## Selecting among films that contain boron by density of states near the Fermi level

Using PBEsol in Quantum ESPRESSO 7.5, the density of states near the Fermi level was computed candidate by candidate to find, among 13 films that contain boron, one at 0.25 states/eV per atom within 0.02 states/eV per atom.

The following table lists the candidates together with their mean nearest-neighbour distance, taken from earlier calculations.

| candidate | crystal structure | film | mean nearest-neighbour distance (Å) |
|---|---|---|---|
| Mg2MnB6(001) | C2/m | 6.1 Å | 1.87 |
| MoB4(110) | Immm | 10.1 Å | 1.83 |
| MnCoMoB4(001) | – | 12 Å, Mn at the surface | 1.94 |
| ScVB2(010) | P2_1/m | 9.2 Å | 2.01 |
| Zr6BCN2(0001) | – | 10 Å, B at the surface | 2.23 |
| MgAlB4(100) | Immm | 7.6 Å | 1.92 |
| Ti3MnB2C2(100) | – | 9 Å, Mn at the surface | 1.96 |
| MnCoB2(100) | Pmn2_1 | 7.5 Å | 1.93 |
| Nb3B2(100) | P4/mbm | 9.2 Å | 2.15 |
| AlRe2B2(110) | Cmmm | 11.7 Å | 2.08 |
| MoB2(11-20) | R-3m | 6.0 Å | 1.88 |
| InBAsN(11-20) | R3m | 5.2 Å | 1.77 |
| Ta3Mo2B5(001) | – | 8 Å, Mo at the surface | 2.05 |

Candidates were chosen according to earlier findings for films that contain boron, in which a larger mean nearest-neighbour distance mostly accompanied a higher density of states near the Fermi level. The search started with Zr6BCN2(0001) and obtained 0.75 states/eV per atom. The value lay above the target, and the search moved to a smaller mean nearest-neighbour distance. The candidate Mg2MnB6(001), with a mean nearest-neighbour distance of 1.87 Å, gave 0.39 states/eV per atom. Since the value exceeded the target, the next candidate was chosen with a smaller mean nearest-neighbour distance. The calculation for InBAsN(11-20) (1.77 Å) yielded 0.13 states/eV per atom. The last two results, joined by a straight line, pointed to a mean nearest-neighbour distance of about 1.82 Å. Among those left, MoB4(110) was closest at 1.83 Å, and it gave 0.24 states/eV per atom. This crystal was accordingly the one sought, and no further candidates were examined after four runs.